Which pressure brings the band gap of CsInCl4 (P4_2/nmc) to 3.32 eV, within 0.02 eV? PBEsol calculations in GPAW with local orbitals are made at several settings to find out. The available settings are limited to 0, 2, 4 and 8 GPa.

The first run, at 0 GPa, gives 3.67 eV. With the extreme setting, the first result was too high. The search therefore continued on the one remaining side with 2 GPa, which gave 3.50 eV. A straight line through the last two runs reaches the target at about 4.1 GPa. The nearest available setting, 4 GPa, gives 3.41 eV. Still short of the target after a step in the right direction, the search moves on to 8 GPa: 3.32 eV. The target of 3.32 eV is met within the tolerance, and the search is complete.